At which biaxial strain in the (001) plane does the density of W2Si3Ge (Amm2) reach 10.684 g/cm³, within 0.020 g/cm³? I answer this with MACE-MPA-0 calculations in MACE 0.3.16. You can choose among -2.25, -1.5, -0.75 and 0 %, since these are the settings at which runs can be done.

At 0 %, the first result is 10.434 g/cm³. The current result is too low. I use the fact that stretching a crystal usually lowers its density to choose the side, and run -1.5 %. The result is 10.675 g/cm³. Close enough: the search finishes here, after two runs in total.